Sought: the biaxial strain in the (110) plane at which the band gap of BaCaTi2O6 (P4/mmm) reaches 1.4 eV, within 0.1 eV. This is answered by calculations with PBE in VASP. No settings other than 0, +1.5, +3 and +4.5 % are available for runs.

At 0 %, the first result is 1.8 eV. The result from the first run, made at one end of the settings, is too high. The search is thus confined to one side, and +1.5 % follows. The value obtained is 1.7 eV. The last step went the right way, but not far enough. Further on, +3 % gives 1.6 eV. The step went the right way and fell short, so +4.5 % is tried next. It gives 1.4 eV. With this, the target of 1.4 eV is matched within the tolerance. The search ends here.